Target formation energy: -0.6770 eV/atom, within 0.1000 eV/atom. Candidates: 9 crystals that contain tantalum. Calculated one by one, r2SCAN, VASP 6.6.1.

Each candidate already has a calculated mean nearest-neighbour distance. The values are below.

| candidate | mean nearest-neighbour distance (Å) |
|---|---|
| ScTa2InO8 (Cm) | 1.96 |
| Ba2TaBiO6 (Amm2) | 2.15 |
| YTaO4 (P-4m2) | 2.10 |
| YTaSiGe (Pc) | 2.61 |
| ScTaCd2O6 (P4/mmm) | 2.10 |
| ScTaRu2Si2 (Pmn2_1) | 2.52 |
| Ta2CuRu (P4/mmm) | 2.71 |
| Ta3Si4Ge2 (Fmm2) | 2.69 |
| Ba3SrTaNbO9 (P3m1) | 2.18 |

Among crystals that contain tantalum, earlier results link a larger mean nearest-neighbour distance to a higher formation energy in most cases. The choice follows this. First candidate: YTaO4. Formation energy: -3.3649 eV/atom. This is below the target, so a crystal with a larger mean nearest-neighbour distance is next: Ta3Si4Ge2, with 2.69 Å. It gives -0.2725 eV/atom. From the last two results, a straight line points to a mean nearest-neighbour distance of about 2.61 Å. Ran YTaSiGe (2.61 Å): -0.4833 eV/atom. Linear estimate for mean nearest-neighbour distance: 2.54 Å. ScTaRu2Si2 is closest among those left, with 2.52 Å. Value -0.8132 eV/atom. Search stopped. The results so far and the search rule say the wanted crystal should have a mean nearest-neighbour distance between 2.52 Å and 2.61 Å. No untried candidate falls in that range. Closest result: ScTaRu2Si2, with -0.8132 eV/atom.